**CaCoO2 (P4/mmm): adjusting strain along [100] under uniaxial stress to obtain a required maximum atomic spin moment**

This brief records a search for the strain along [100] under uniaxial stress that brings the maximum atomic spin moment of CaCoO2 (P4/mmm) to 1.72 μB, to within 0.01 μB, using PBE as implemented in GPAW. The admissible settings are limited to -2, -1, 0, +1 and +2 %.

A first calculation is made at +2 %, with the result 1.80 μB.
An extreme setting was used for the first run, and the resulting value exceeded the target. The remaining settings all lie on one side of it. Of these, +1 % came next and gave 1.78 μB.
On a linear estimate from the last two runs, about -2.0 % is required. The run at -2 %, closest to this, gives 1.67 μB.
A linear estimate from the last two results places the target near -0.6 %. At -1 %, the closest setting available, the value is 1.72 μB.
With this result inside the tolerance, the search stops.